Searching among crystals of space group Cmcm for a wanted volume per atom

The question here was which of the 11 crystals of space group Cmcm reaches a volume per atom of 14.512 Å³ to within 0.400 Å³. I used PBEsol in the unnamed plane-wave code and calculated the candidates one after the other. For every candidate the mean atomic mass was known beforehand, as shown in the table.

| candidate | mean atomic mass (u) |
|---|---|
| SrPdS2O | 54.8 |
| SrNiSO2 | 42.1 |
| SrPtS2O | 72.6 |
| MgGeO3 | 29.0 |
| Al3NiCuRh | 51.0 |
| InI | 120.9 |
| YGe | 80.8 |
| FePd6Pt | 111.2 |
| SrBiBrO2 | 81.7 |
| BaZnSO | 62.7 |
| SrNiS2O | 45.3 |

Among crystals of space group Cmcm, a higher mean atomic mass mostly goes with a larger volume per atom, according to earlier results. This helped me decide which candidate to try. The search started with SrPdS2O, whose volume per atom turned out to be 18.070 Å³. Because the result was too high, I looked for a lower mean atomic mass and chose SrNiSO2 at 42.1 u. I got 14.554 Å³. So this is the crystal I was searching for, and I stopped at this point.